To find which of 13 crystals of 5 elements has a formation energy of -0.9218 eV/atom within 0.1000 eV/atom, calculations with PBEsol in SIESTA were carried out candidate by candidate.

Earlier calculations have provided the mean nearest-neighbour distance for each candidate. These values are given below.

| candidate | mean nearest-neighbour distance (Å) |
|---|---|
| MgZnCdPbTe4 (Cm) | 2.76 |
| ZnCdHg3Te4Se (Cm) | 2.71 |
| La4Cu2AgHgSb8 (I-42m) | 2.99 |
| Mg3Zn2CdSe3S3 (Cm) | 2.45 |
| Na6Se2ClO8F (Fm-3m) | 2.00 |
| RbSrLaMoO6 (F-43m) | 2.18 |
| Ba4Zn2Bi2AsP (Cm) | 2.90 |
| Zn2Co2Ru2SiGe (P-4m2) | 2.50 |
| Ga2Cd4AgAuO8 (C2) | 2.00 |
| TiTaNbVO8 (Cm) | 1.89 |
| Mg2ZnCd2Hg3Te8 (Cm) | 2.76 |
| In4Ni3Cu2Ag2Pd5 (Cm) | 2.67 |
| NaLi3AgBr2Cl3 (Imm2) | 2.65 |

Earlier results for crystals of 5 elements show that those with a larger mean nearest-neighbour distance mostly have a higher formation energy. This relation was used to guide the choice of candidates.

The calculation for RbSrLaMoO6, taken first, gave -2.6623 eV/atom.

This result is too low, so a candidate with a larger mean nearest-neighbour distance was taken next: Ba4Zn2Bi2AsP, with a mean nearest-neighbour distance of 2.90 Å. It gave -0.8573 eV/atom.

This crystal is thus the one that was looked for, and no further candidates were calculated.